I looked for the biaxial strain in the (001) plane at which Cu6Sn5 (C2/c) has a density of 8.550 g/cm³, allowing 0.010 g/cm³ either way, and used PBEsol in VASP for every run. The available settings are -1, 0, +1 and +2 %. No runs are possible between or beyond these values.

My first run was at 0 %. It gave 8.461 g/cm³.

The current value is too low. Stretching a crystal usually lowers its density, so I chose -1 % as the next setting. It gave 8.556 g/cm³.

Since this lies within the tolerance, no further runs were needed. The search took two runs in total.

Between the runs, an interpolation puts the exact value of 8.550 g/cm³ at about -0.94 %.